Question: at which biaxial strain in the (001) plane does the volume per atom of InPd5As (P4/mmm) reach 16.27 Å³, within 0.04 Å³? Calculations with PBEsol in Quantum ESPRESSO are used to find out. The available settings are -3, -1.5, 0, +1.5 and +3 %, and no others can be run.

First run at 0 %: 15.86 Å³.

So far the value is too low. Known from physics: stretching a crystal usually gives it more volume. Next run uses +3 % and gives 16.29 Å³.

Target reached, and the search ends after two runs.